We want the mean nearest-neighbour distance of ZrTi2VN4 (P2/m) to come to 2.099 Å, within 0.003 Å, and ask which biaxial strain in the (010) plane achieves this. The answer comes from PET-OMat-S calculations in UPET. The choice is restricted to -2, -1, 0, +1 and +2 %, since these are the only settings at which a run can be made.

We begin at 0 % and obtain 2.135 Å. So far the value is too high. Physics gives a clear hint here: stretching a crystal usually moves its atoms apart. Following that hint, we move to -2 % and obtain 2.101 Å. That is close enough to the target of 2.099 Å, so we stop.